Which of 8 films with (11-20) faces that contain cobalt had a net spin moment per atom of 0.269 μB, within 0.030 μB? We calculated one candidate after another with PBEsol in GPAW. Values of density of states near the Fermi level for all candidates were already available from earlier calculations:

```
candidate       crystal structure                    film  DOS within 0.2 eV of the Fermi level (states/eV per atom)
CoNiCu(11-20)                P3m1                   6.2 Å                                                      1.122
Ti2CoO3(11-20)                  –  8 Å, Co at the surface                                                      0.433
CoNiRu(11-20)                P3m1                   5.1 Å                                                      1.679
Al2Co(11-20)            CdI2 type                   6.9 Å                                                      0.807
CoNi(11-20)                  R-3m                   4.9 Å                                                      1.361
Co2PBr(11-20)               P-6m2                   4.8 Å                                                      0.686
CoNiPt(11-20)                P3m1                   6.6 Å                                                      1.192
CoCuPt(11-20)                P3m1                   5.3 Å                                                      1.044
```

For films with (11-20) faces that contain cobalt, a higher density of states near the Fermi level had mostly come with a larger net spin moment per atom in earlier results, so the search followed that trend.

We started with CoNi(11-20), which gave 1.255 μB. To bring the value down, we picked Ti2CoO3(11-20), with a lower density of states near the Fermi level of 0.433 states/eV per atom, and obtained 0.240 μB. It met the target of 0.269 μB, so no further crystals were examined.